The aim is to identify the share of Cr replaced by Mo for which the volume per atom of Cr (bcc) equals 14.50 Å³ to within 0.20 Å³. This is addressed by calculations with VASP at the PBEsol level. Runs are possible at 0, 25, 50, 75 and 100 % only, and no other settings were considered.

A first run at 0 % gives 11.12 Å³.

With the first run placed at the extreme setting and its value too low, all remaining candidates lay on one side. Of these, 50 % was calculated next and yielded 13.29 Å³.

A straight line through the last two results reaches the target at about 78 %. The nearest available setting, 75 %, gives 14.36 Å³.

Since the deviation from 14.50 Å³ is within the tolerance, this setting was accepted and the search was terminated after three runs.

For reference, the full sequence of runs is provided in the table that follows.

```
share replaced (%)  volume per atom (Å³)
0                                  11.12
50                                 13.29
75                                 14.36
```